Here we have 10 crystals that contain zirconium, and we want the one whose formation energy is −0.67 eV/atom, give or take 0.10 eV/atom. The formation energy of each candidate gets calculated with PBE in the unnamed plane-wave code, one after the other. We can write down the mean nearest-neighbour distance for each candidate, since earlier calculations already give it:

<table>
<tr><th>candidate</th><th>mean nearest-neighbour distance (Å)</th></tr>
<tr><td>ZrNbVN3 (I4mm)</td><td>2.1082</td></tr>
<tr><td>Ba4SrZr5O15 (Cmmm)</td><td>2.2765</td></tr>
<tr><td>ZrSn3O8 (P2)</td><td>2.0610</td></tr>
<tr><td>ZrCu (Cmcm)</td><td>2.6557</td></tr>
<tr><td>Zr2SiC (Pmmn)</td><td>2.3787</td></tr>
<tr><td>Zr2FeCuO6 (R3)</td><td>2.0406</td></tr>
<tr><td>ZrHfSi2O8 (I-4)</td><td>1.7460</td></tr>
<tr><td>ZrHf3O8 (Amm2)</td><td>2.0708</td></tr>
<tr><td>LuZrAu2Pt2 (Cm)</td><td>2.8441</td></tr>
<tr><td>ZrHf6TiN8 (Cm)</td><td>2.2497</td></tr>
</table>

Going by earlier results for crystals that contain zirconium, those whose mean nearest-neighbour distance is larger mostly have a formation energy that is higher. That steers the next pick.

The search opens with ZrHfSi2O8, with a formation energy of −3.05 eV/atom.

Below the target. Next is Zr2SiC, whose mean nearest-neighbour distance is larger at 2.3787 Å, giving −0.69 eV/atom.

So the search is over, since this crystal is the one being looked for.